Using VASP with PBEsol, we calculate the electronic permittivity of 11 crystals that contain oxygen, one at a time, until one reaches 2.53 within 0.10. Earlier calculations provide the following minimum direct gaps for the candidates.

| candidate | structure | minimum direct gap (eV) |
|---|---|---|
| SrTiO3 | Imma | 1.9 |
| LiPbBO4 | I-4 | 1.7 |
| Mg5ZnO6 | Cmmm | 3.8 |
| Cs3AgO | P6_3/mmc | 1.5 |
| CaZr2SnO6 | P4/mmm | 2.7 |
| ThO2 | rutile | 4.2 |
| ZrHfGe2O8 | P2 | 3.1 |
| RbLiTa2O6 | P4/mmm | 2.1 |
| Li2TaNbO6 | Amm2 | 3.4 |
| CsAgO | Cmcm | 1.4 |
| BaAl2B2O7 | R32 | 4.8 |

Among crystals that contain oxygen, a larger minimum direct gap has mostly gone with a lower electronic permittivity in earlier results. We use this to pick candidates. The first result, for Mg5ZnO6, is 3.50. The result is above the target. Next is BaAl2B2O7, with a larger minimum direct gap of 4.8 eV, giving 2.54. The search ends here, since this crystal is the one that matches 2.53.